The goal is to find which of 10 crystals that contain tantalum has a mean nearest-neighbour distance of 2.2100 Å, within 0.0200 Å. The mean nearest-neighbour distance is calculated with PET-OMAD-S in UPET 0.3.1, one candidate at a time.

The following table gives the mean atomic mass of each candidate, which is already known.

```
candidate           mean atomic mass (u)
HfTaNb2C3 (R3m)                    83.04
TaMoC2 (Imm2)                      75.23
ZrTaSi4 (F222)                     64.09
TaZn3 (Cu3Au type)                 94.27
Ti6TaNbSi8 (Cmmm)                  49.11
TaVN2 (P3m1)                       64.98
Ta2W (Fmmm)                       181.91
TaVMo2C4 (R3m)                     58.98
Ta2VMoP4 (Pm)                      79.09
TaNbW2 (P2/m)                     160.38
```

We use a trend to guide the search. For crystals that contain tantalum, earlier results link a higher mean atomic mass to a larger mean nearest-neighbour distance in most cases. The search begins with TaVMo2C4. Its mean nearest-neighbour distance is 2.1306 Å. This result is too low. So the next candidate should have a higher mean atomic mass. I chose TaMoC2, with a mean atomic mass of 75.23 u. It gives 2.1906 Å. This crystal meets the target. No further candidates need to be checked.